Here is how I searched 10 crystals that contain platinum for a Debye temperature of 266.1 K, within 4.0 K. The runs used EAM in LAMMPS 22 Jul 2025, one candidate at a time.

From earlier calculations, the candidates have the following mean nearest-neighbour distances.

```
candidate           mean nearest-neighbour distance (Å)
Fe2Ni9Pt (P4/mmm)                                 2.489
Fe2Ni5Pt (Pmmm)                                   2.492
FePt2Mo (Pmmm)                                    2.658
Fe3Co4Ni4Pt (Pmm2)                                2.500
Co2PdPt (Pmmm)                                    2.614
Ti2Al5Pt (P2)                                     2.817
FeCo2Pt (Pmmm)                                    2.495
Fe2PdPt (C2/m)                                    2.608
Fe3Ni4Pt (Pmmm)                                   2.492
Fe3Pt (Cu3Au type)                                2.565
```

For crystals that contain platinum, earlier results show a clear trend. A larger mean nearest-neighbour distance usually means a lower Debye temperature. So I picked candidates with that in mind.

1. The first candidate was Fe3Ni4Pt. Its Debye temperature came out at 340.3 K.
2. That is too high, so I picked a crystal with a larger mean nearest-neighbour distance: FePt2Mo, at 2.658 Å. It gave 267.4 K.

This one fits, so I stopped here.